The maximum zone-centre phonon frequency without LO shift of crystals of space group P3m1: a screening for a specified value

The question is which of 11 crystals of space group P3m1 has a maximum zone-centre phonon frequency without LO shift of 748 cm⁻¹, within 20 cm⁻¹. The maximum zone-centre phonon frequency without LO shift is calculated for one candidate at a time with PET-OMAD-S in UPET 0.3.1.

Values of mean atomic mass, already available for each candidate, are as follows.

| candidate | mean atomic mass (u) |
|---|---|
| MgZn2Te3 | 89.64 |
| Mg2AsI | 62.61 |
| Cu2AgRu | 84.01 |
| ZrHf2C2N | 81.04 |
| GeSn2C | 80.52 |
| Cd2SeS | 83.96 |
| AlGa2N3 | 34.74 |
| AlGaIn4P6 | 61.82 |
| Al2InBSb4 | 83.33 |
| Ga3InSb2N6 | 54.30 |
| ScGaInN3 | 45.25 |

Earlier results for crystals of space group P3m1 show that those with a higher mean atomic mass mostly have a lower maximum zone-centre phonon frequency without LO shift. This guides the choice of candidates.

Beginning with GeSn2C, the calculation yields a maximum zone-centre phonon frequency without LO shift of 504 cm⁻¹. Since the value falls short of the target, the next candidate should have a lower mean atomic mass. The calculation for Ga3InSb2N6, whose mean atomic mass is 54.30 u, gives 686 cm⁻¹. On a linear estimate from the last two results, the target corresponds to a mean atomic mass of about 45.37 u. The nearest remaining candidate is ScGaInN3, with 45.25 u. It gives 619 cm⁻¹. The value for ScGaInN3 lies further from the target than before, although the rule of thumb suggested otherwise. Factors other than the mean atomic mass therefore play a role. The search is continued. As the value is too low, a candidate with a lower mean atomic mass is selected, namely AlGa2N3, with 34.74 u. Its result is 736 cm⁻¹. This lies within the tolerance, and the crystal is accordingly the one being looked for.